## Share of Se replaced by S needed to reach a target mean nearest-neighbour distance for CdSe (zinc blende)

At which share of Se replaced by S does the mean nearest-neighbour distance of CdSe (zinc blende) reach 2.5127 Å, within 0.0050 Å? Calculations with PET-OMAD-S+D3(BJ) in UPET 0.3.1 answer this. At settings other than 0, 25, 50, 75 and 100 %, no runs can be done.

A first calculation at 100 % returns 2.4993 Å. Too low: that was the outcome of the first run, made at the end of the available range. With the search now confined to one side, 50 % is tried next and gives 2.5310 Å. By a linear estimate, the target lies at about 79 %. Running at the nearest setting, 75 %, yields 2.5156 Å. This falls within the tolerance, so the search for 2.5127 Å ends with three runs.